The task is to find the thickness of a film with (11-20) faces at which MgGeN2 (P3m1) has an ionisation energy of 5.71 eV, within 0.02 eV, using HSE06 calculations in VASP 6.6.1. These values rest on structures that had already been relaxed with a different method, PBEsol. The search is confined to 6.4, 8, 9.6 and 11.2 Å, as these are the only settings at which runs can be made.

To begin with, a calculation at 6.4 Å yields 5.85 eV.

With the first run at a limit of the range and its value too high, the remaining candidates all lie on one side. Trying 8 Å next gives 5.70 eV.

That is within the tolerance, so the search ends after two runs.